Which of the 9 crystals of space group Cm reaches a band gap of 4.9 eV, within 0.1 eV? To answer this, HSE06@PBE calculations in GPAW 26.7.0 are run for one candidate at a time. Before these calculations, all structures were relaxed with PBE.

For every candidate, the known mean atomic mass is given in the following table.

| candidate | mean atomic mass (u) |
|---|---|
| Mg3HgS4 | 50 |
| MgZn2CdO4 | 41 |
| CaZrO3 | 36 |
| Ca2Mg4Bi3Sb | 93 |
| Ga2AsP | 61 |
| Ge2SnTe3 | 108 |
| Al2GaIn5As2P6 | 65 |
| ZrHf2SiSe8 | 92 |
| Al2Ga2InP5 | 46 |

Earlier results for crystals of space group Cm show that those with a higher mean atomic mass mostly have a smaller band gap, and this guides the choice.

1. Starting with Ga2AsP, the calculation gives 1.6 eV.
2. Too low. Next comes MgZn2CdO4, whose mean atomic mass is lower, at 41 u, and its result is 2.3 eV.
3. Since the result is below the target, the next candidate has a lower mean atomic mass. The choice is CaZrO3 (36 u), which gives 4.9 eV.

Its value matches the target of 4.9 eV within the tolerance, so the search ends here.